Among 12 crystals that contain titanium, we look for a density of states near the Fermi level of 0.54 states/eV per atom, within 0.03 states/eV per atom. One candidate at a time, PBE calculations in Quantum ESPRESSO give the density of states near the Fermi level.

We start from the volume per atom of each candidate, which earlier calculations provide. These values appear in the table below.

```
candidate,volume per atom (Å³)
TiAl (R-3m),16.81
Hf2Ti3N5 (R-3m),10.50
HfTiC2 (R-3m),11.41
Ti2Mo2CN (Pm),12.33
LiTiPbH6 (F-43m),11.59
TiAl2Rh (R-3m),15.60
TiTaSi3Ge (C2),14.87
Ti4MoC5 (R-3m),10.19
Hf4TiCN4 (R3m),11.50
TiFeO3 (Cmcm),9.90
TiAl (CsCl type),16.17
TiPbN2 (P-6m2),15.47
```

Earlier results for crystals that contain titanium show that those with a larger volume per atom mostly have a higher density of states near the Fermi level. We use this to guide the choice.

We begin with TiAl2Rh and obtain a density of states near the Fermi level of 0.99 states/eV per atom.

Too high, so we pick Ti2Mo2CN, with a smaller volume per atom of 12.33 Å³, and get 0.59 states/eV per atom.

A straight line through the last two results puts the target at a volume per atom of about 11.92 Å³. Of the crystals left, LiTiPbH6 comes nearest, with 11.59 Å³. It gives 0.42 states/eV per atom.

We close the search with three runs done and no hit. The wanted crystal should have a volume per atom between 11.59 Å³ and 12.33 Å³, according to the results and the search rule, but the list of untried candidates holds none in that range. The closest value belongs to Ti2Mo2CN, at 0.59 states/eV per atom.